This section shows how to search a set of 12 crystals that contain selenium for a band gap of 2.27 eV, within 0.10 eV. The band gap of each candidate is calculated in turn with r2SCAN in GPAW 26.7.0. The crystal structures used here had previously been relaxed with PBEsol. The table below gives the mean atomic mass of each candidate, which is known in advance.

```
candidate	mean atomic mass (u)
AlInSe3 (R3c)	76
Mg2Hg2TeSe3 (R3m)	102
AlCuSe2 (I-42d)	62
Cd5HgTe4Se2 (P3m1)	119
Ca4TeSe3 (Pm-3m)	66
Rb5NaSe3 (P-62m)	76
LiGaSe2 (I-42d)	59
SrLi4Se2Br2 (P4/mmm)	48
TiSnSe4 (Imma)	80
Sr4SeS3 (Pm-3m)	66
BaTiAg2Se4 (I222)	90
MgCd3Se2S2 (P3m1)	73
```

Among crystals that contain selenium, a higher mean atomic mass has mostly gone together with a smaller band gap in earlier results. This helps us decide which candidate to try next.

To begin with, we calculate BaTiAg2Se4 and find a band gap of 0.26 eV. Because this is too low, the next run is for LiGaSe2, a crystal with a lower mean atomic mass (59 u). It yields 2.74 eV. Because this is too high, the next run is for Ca4TeSe3, a crystal with a higher mean atomic mass (66 u). It yields 2.27 eV. Its value matches the target of 2.27 eV within the tolerance, so this crystal is the one we sought.